**Screening of crystals that contain aluminium for a set effective hole mass**

This search looks among 11 crystals that contain aluminium for an effective hole mass of 0.4 mₑ, within 0.1 mₑ, calculating one candidate at a time with PBE in CP2K. From earlier calculations, the band gap is known for every candidate:

| candidate | structure | band gap (eV) |
|---|---|---|
| AlCuS2 | I-42d | 1.624 |
| LaScAl2O6 | R32 | 3.775 |
| Al3InSb2As2 | Fmm2 | 0.417 |
| ZrAlIn2BO6 | R3m | 2.503 |
| Y2ScAlN4 | R-3m | 0.297 |
| AlGaSe3 | Cc | 1.236 |
| Al2Tl2SO3 | R-3m | 1.596 |
| LaLuAl2O6 | P-3m1 | 3.189 |
| YAlN2 | R3m | 1.794 |
| Al12BiSb2As3P6 | P1 | 0.724 |
| Al2Ga4As3P3 | P1 | 1.118 |

In earlier results for crystals that contain aluminium, crystals with a larger band gap mostly show a larger effective hole mass, and the candidates are chosen accordingly.

For the first candidate, AlGaSe3, the result is 1.2 mₑ.

Since the result is too high, Y2ScAlN4 is chosen for its smaller band gap (0.297 eV). It gives 0.4 mₑ.

The search is complete, since this crystal's result is within the tolerance.